### Matching a set formation energy within a group of crystals that contain sulfur

Calculations with r2SCAN+rVV10+SOC in the unnamed plane-wave code search 11 crystals that contain sulfur for a formation energy of −1.0433 eV/atom, within 0.0400 eV/atom. One candidate is calculated at a time. The mean atomic mass is already available for each candidate. It is shown in the table.

```
candidate,mean atomic mass (u)
KMg2GaS4 (I-42m),35.71
MoS2 (P6_3/mmc),53.36
ZnSnS2 (P-6m2),62.05
ScInS2 (P6_3/mmc),55.97
Mg2GaAgS4 (I-42m),44.31
Ga3InS4 (P3m1),56.53
GaCuTeS (Cc),73.23
Mg2GaAuS4 (I-42m),55.44
Ga2Cu2Te3S (C2),85.17
InGe2SbS5 (P3m1),60.24
GeBi2Te2S2 (Imm2),115.70
```

The search was guided by earlier results for crystals that contain sulfur. In these, the formation energy is mostly higher where the mean atomic mass is higher.

First, GeBi2Te2S2 is tried. It gives a formation energy of −0.1350 eV/atom.

The result is above the target. So the next candidate has a lower mean atomic mass: GaCuTeS, at 73.23 u. It gives −0.5035 eV/atom.

This is too high. A crystal with a lower mean atomic mass is next. This is Mg2GaAgS4, with a mean atomic mass of 44.31 u. It gives −1.1902 eV/atom.

From the last two results, a linear estimate gives a mean atomic mass of about 50.50 u. The next candidate is MoS2, with 53.36 u. It gives −1.0675 eV/atom.

This crystal is therefore the one sought.